# Selecting from crystals of space group C2/m by maximum zone-centre phonon frequency without LO shift

The workflow calculates the maximum zone-centre phonon frequency without LO shift of 12 crystals of space group C2/m, one at a time. It stops when a result lies within 20.00 cm⁻¹ of 226.86 cm⁻¹. The calculations use PET-OMat-S in UPET.

The following table lists the bulk modulus of each candidate. These values come from earlier calculations.

| candidate | bulk modulus (GPa) |
|---|---|
| Cd2Ni3Sn2 | 83.1 |
| Al5Co2Ir3 | 204.2 |
| Ta5VC6 | 307.6 |
| Al7Co | 95.5 |
| CrMoB8 | 255.8 |
| WMo5N6 | 347.8 |
| HfNbAl6 | 115.2 |
| AgMo7 | 224.8 |
| Pt4SiGe | 186.8 |
| TiTaV2C4 | 278.2 |
| ZrTi2Mo2N5 | 263.3 |
| Sn6Te3Se2S | 45.3 |

In earlier results for crystals of space group C2/m, the bulk modulus and the maximum zone-centre phonon frequency without LO shift mostly rise together. Candidates with a higher bulk modulus are therefore expected to have a higher maximum zone-centre phonon frequency without LO shift. This guides the choice.

The search starts with Al5Co2Ir3. The result is 372.19 cm⁻¹. The value is too high. Pt4SiGe is calculated next, because its bulk modulus of 186.8 GPa is lower. The result is 354.68 cm⁻¹. Since the value is too high, the next crystal needs a lower bulk modulus. HfNbAl6 has a bulk modulus of 115.2 GPa. Its calculated value is 341.36 cm⁻¹. The result lies above the target. The search moves to a lower bulk modulus. The next candidate is Cd2Ni3Sn2, with 83.1 GPa. It yields 221.00 cm⁻¹. This is the crystal the search was looking for. It was found after four runs.